Calculations with HSE06 in VASP 6.6.1 are used, one candidate at a time, to find which of 13 crystals of space group R3 has a band gap of 4.55 eV to within 0.20 eV. The crystal structures had been relaxed beforehand with PBE. Already known for all candidates, the mean atomic mass is collected in the table below.

```json
[
  {"candidate": "NaLiTaNbO6", "mean atomic mass (u)": 39.98},
  {"candidate": "Mg2ZrHfS6", "mean atomic mass (u)": 51.07},
  {"candidate": "La2RuBiO6", "mean atomic mass (u)": 68.39},
  {"candidate": "Sc3GaO6", "mean atomic mass (u)": 30.06},
  {"candidate": "MgZnSiGeO6", "mean atomic mass (u)": 28.64},
  {"candidate": "LaScBi2O6", "mean atomic mass (u)": 69.78},
  {"candidate": "ScAl2GaO6", "mean atomic mass (u)": 26.46},
  {"candidate": "Mg2SiSnO6", "mean atomic mass (u)": 29.14},
  {"candidate": "ScAlGaInO6", "mean atomic mass (u)": 35.25},
  {"candidate": "MgGeSn2O6", "mean atomic mass (u)": 43.03},
  {"candidate": "HfTiMn2O6", "mean atomic mass (u)": 43.22},
  {"candidate": "Na2TiWO6", "mean atomic mass (u)": 37.37},
  {"candidate": "AlIn6Sb7", "mean atomic mass (u)": 112.02}
]
```

For crystals of space group R3, earlier results indicate that a higher mean atomic mass usually comes with a smaller band gap. The search uses this as a guide.

Starting with Mg2ZrHfS6, the calculation gives 2.58 eV.

Next comes ScAl2GaO6, chosen for its lower mean atomic mass of 26.46 u because the last result was too low, and it yields 5.96 eV.

The last two results, joined by a straight line, point to a mean atomic mass of about 36.73 u. With 37.37 u, Na2TiWO6 comes closest of the remaining candidates. Its result is 3.45 eV.

According to a linear estimate from the last two results, the target lies at a mean atomic mass of about 32.59 u. Among those left, Sc3GaO6 is nearest (30.06 u) and gives 6.07 eV.

A straight line through the last two results puts the target at a mean atomic mass of about 34.30 u. Of the candidates left, ScAlGaInO6 comes nearest at 35.25 u, and it gives 4.73 eV.

The tolerance is satisfied, which identifies this crystal as the one the search was looking for.